Goal: find the biaxial strain in the (001) plane at which the mean nearest-neighbour distance of Ba2BiSbO6 (Fm-3m) reaches 2.262 Å, within 0.001 Å. We run PBE calculations in VASP. We can run the calculations only at -1.2, 0, +1.2 and +2.4 %.

We begin with 0 %, which yields 2.257 Å. We know that stretching a crystal usually moves its atoms apart. With the value too low, the next setting is +2.4 %, and it returns 2.267 Å. From the last two runs a straight line gives roughly +1.2 %. We take +1.2 % as the nearest setting. Result: 2.262 Å. That is within the tolerance. The search takes three runs in total.